We search for the biaxial strain in the (11-20) plane that brings the minimum direct gap of Al2Ga3InN6 (R3) to 2.023 eV within 0.007 eV, using PBEsol in Quantum ESPRESSO 7.5. Runs are available at -3, -2, -1 and 0 % and at no other setting.

We start at 0 % and obtain 1.973 eV.

Because the first run sits at an extreme setting and falls short of the target, every remaining candidate lies on one side of it. The next run uses -1 % and yields 2.025 eV. This is within the tolerance, so the search ends.